Here we search 14 films with (110) faces that contain nitrogen for a minimum direct gap of 2.64 eV, to within 0.09 eV. Each candidate is calculated in turn with PBEsol, using Quantum ESPRESSO 7.5. The table below shows each candidate's mean nearest-neighbour distance, as found in earlier calculations.

| candidate | crystal structure | film | mean nearest-neighbour distance (Å) |
|---|---|---|---|
| CdCN2(110) | I-42d | 6.9 Å | 1.4484 |
| Y2ScInN4(110) | P4mm | 7.1 Å | 2.2621 |
| LaTaN2O(110) | Fmmm | 11.2 Å | 2.0608 |
| YN(110) | rock salt | 10.3 Å | 2.2674 |
| ScAlN2(110) | P4/mmm | 8.6 Å | 2.0650 |
| Si2N2O(110) | Cmc2_1 | 4.7 Å | 1.6373 |
| GaAlN2(110) | P4/mmm | 6.2 Å | 2.0410 |
| Mg3BN3(110) | P4/mmm | 6.5 Å | 1.7491 |
| InAlN2(110) | I-42d | 10.0 Å | 1.9223 |
| AlN(110) | zinc blende | 7.7 Å | 1.8436 |
| Y2Sc2InN5(110) | I4mm | 4.7 Å | 2.1893 |
| TaNO(110) | P2_1/c | 10.5 Å | 1.9885 |
| Sc4AlN5(110) | I4/m | 4.9 Å | 2.0335 |
| Sc3InN4(110) | P4/mmm | 6.8 Å | 2.1947 |

The choice is guided by a trend seen earlier for films with (110) faces that contain nitrogen: those with a larger mean nearest-neighbour distance tend to have a smaller minimum direct gap.

For the first candidate, Y2ScInN4(110), the calculated minimum direct gap is 1.03 eV.

Since the value falls short, we turn to AlN(110), with a smaller mean nearest-neighbour distance of 1.8436 Å. The result is 2.62 eV.

This is the crystal we were looking for, found after two runs.